**Tuning the mean nearest-neighbour distance of MnNi (CsCl type) by shear strain between [001] and [110]**

For MnNi (CsCl type), the question was at which shear strain between [001] and [110] its mean nearest-neighbour distance would equal 2.449 Å, to within 0.003 Å. Runs with PBEsol in Quantum ESPRESSO were made to answer it. Runs were possible at 0, +1.5, +3 and +4.5 % and at no intermediate or further settings.

The search began at 0 %, which gave 2.484 Å. Since the first run was at the limit of the range and gave too high a value, every remaining candidate lay on one side of it. The following run used +3 % and returned 2.449 Å. The result lay within the tolerance of the target, so the search for 2.449 Å was complete after two runs.